At what biaxial strain in the (001) plane does the volume per atom of LuIn3 (Cu3Au type) reach 23.102 Å³, to within 0.050 Å³? This question is addressed here by calculations with PBE+D3 in CP2K. The set of settings at which calculations were possible is limited to -3.6, -2.4, -1.2 and 0 %.

A first run is made at −1.2 %, giving 23.524 Å³. The search has so far produced a value that is too high. As stretching a crystal usually gives it more volume, the next run is made at −2.4 %, which returns 23.134 Å³. The result is therefore within the tolerance, and the search concludes.